This search targets a mean nearest-neighbour distance of 2.6554 Å (within 0.0030 Å) for AlGa3In2Sb6 (Pmm2) by varying the biaxial strain in the (100) plane. All runs use PBEsol in VASP 6.6.1. I could only run calculations at -2.4, -1.2, 0, +1.2 and +2.4 %, so the answer is restricted to these settings.

At 0 %, the first calculation yields 2.6860 Å. At this point my result was too high. It is known that stretching a crystal usually moves its atoms apart, so the next setting I chose was -2.4 %, and it yielded 2.6534 Å. The result agrees with 2.6554 Å within the tolerance, which concluded the search. In total I made two runs. Between the runs, interpolation gives about -2.25 % as the setting for exactly 2.6554 Å.